The question was which of 14 crystals that contain selenium had a minimum direct gap of 0.412 eV, within 0.060 eV. The minimum direct gap was calculated for one candidate at a time with PBE in GPAW 26.7.0 with local orbitals. The following table gives the known mean atomic mass of each candidate.

| candidate | structure | mean atomic mass (u) |
|---|---|---|
| Zn4Te3Se | P3m1 | 90.4 |
| MgZnCd2Se2S2 | Fmm2 | 67.1 |
| MgBeSe4 | P2_1/c | 58.2 |
| Cd7Te4Se2S | Cm | 106.2 |
| Mg3ZnSe2S2 | I4/mmm | 45.0 |
| Zn2BeSeS2 | P3m1 | 47.1 |
| Mg2Cd3TeSe4 | Cm | 82.9 |
| Zn2Cd3TeSe4 | Cm | 91.1 |
| MgHg3Sn2Se8 | C2 | 106.8 |
| ZnCdSeS | Cm | 72.2 |
| BeCdSeS | Cm | 58.1 |
| CdPbSeS | Cm | 107.7 |
| CaSe | rock salt | 59.5 |
| MgCd2Te2Se | P3m1 | 97.2 |

For crystals that contain selenium, earlier results indicated that the minimum direct gap was mostly smaller where the mean atomic mass was higher. This rule guided the search. First, ZnCdSeS was taken, giving a minimum direct gap of 0.996 eV. To bring the value down, Zn4Te3Se was calculated next, its mean atomic mass being 90.4 u and thus higher. The result was 0.634 eV. A straight line through the last two results put the target at a mean atomic mass of about 101.6 u. Of the remaining candidates, MgCd2Te2Se came nearest, at 97.2 u, and it gave 0.511 eV. Taking a linear estimate through the two latest results, the target corresponded to a mean atomic mass of about 102.7 u. Cd7Te4Se2S came nearest with 106.2 u and gave 0.389 eV. As this crystal met the target of 0.412 eV, it was taken as the result of the search.